Problem: find the volume per atom for which the calculated pressure of Ca (fcc) lies within 0.1 GPa of -2.1 GPa. Method: r2SCAN+rVV10, in the unnamed code. Only the following settings are available for runs: 44.295, 45.239, 46.18, 47.122, 48.064 and 49.007 Å³.

A first calculation at 46.18 Å³ yields -1.2 GPa. At this stage the value is too high. Physics helps with the next step: a smaller volume means a higher pressure. We therefore choose 48.064 Å³, which gives -1.7 GPa.

From a straight line through the last two points we estimate 49.57 Å³. The closest setting available is 49.007 Å³, giving -2.0 GPa. With -2.0 GPa at 49.007 Å³, the target is met. In total we needed three runs.